Finding the biaxial strain in the (010) plane that gives SiGeSn2O8 (Cmm2) the density we want

Which biaxial strain in the (010) plane gives SiGeSn2O8 (Cmm2) a density of 6.233 g/cm³, to within 0.020 g/cm³? We find out by calculating with MACE-MPA-0 in MACE 0.3.16. Here the calculations cover -1.5, 0, +1.5 and +3 % and no other settings.

Our first try is at 0 %, and it comes out at 6.074 g/cm³. Right now we are too low. Here the physics helps: stretching a crystal usually lowers its density. That points us to -1.5 %, which gives 6.224 g/cm³. We now hit 6.233 g/cm³ within the tolerance, which finishes the search after two runs.